Exercise: at which biaxial strain in the (001) plane does the volume per atom of TiSiO4 (Pmmm) reach 9.01 Å³, within 0.02 Å³? We answer this with calculations using rigid-ion Morse in LAMMPS 22 Jul 2025. The allowed settings are -3, -2, -1 and 0 %. We cannot run a calculation at any other setting.

The first run is at 0 %. It gives 9.39 Å³. We have a value that is too high. It is known that stretching a crystal usually gives it more volume. This points to −2 % as the next setting. That run gives 9.14 Å³.

Fit a straight line to the last two points. The target falls at about −3.0 %. So the next run is at −3 %. It gives 9.02 Å³. The result lies within the tolerance. We are done after three runs.